# Biaxial strain in the (010) plane required for a chosen volume per atom in BaPI (Cc)

We looked for the biaxial strain in the (010) plane that brings the volume per atom of BaPI (Cc) to 37.66 Å³ (tolerance 0.04 Å³), calculating with PW91 in SIESTA 5.4.2. Only 0, +0.8, +1.6 and +2.4 % can be used as settings for the runs.

Starting at 0 %, we obtain 36.92 Å³. So far the result is too low, and stretching a crystal usually gives it more volume. That points to +1.6 %, which gives 37.42 Å³. A straight line through the last two runs reaches the target at about +2.37 %. The nearest available setting is +2.4 %, which gives 37.69 Å³. That falls within the tolerance, which ends the search after three runs.